To locate the biaxial strain in its plane giving a film height of 4.90 Å (within 0.01 Å) for InS (single layer), a series of PBEsol calculations was run in VASP. The grid of settings comprised 0, +1.5, +3 and +6 % only.

The search began at 0 %, where the value was 5.16 Å. A value that was too high came from the first run, which used an extreme setting. The remaining settings all lay on one side, so +1.5 % was taken next, with a result of 5.09 Å. According to a linear estimate based on the last two runs, the target lay at about +5.6 %. The next run was therefore made at +6 %, giving 4.90 Å. This was within the tolerance, and the search ended.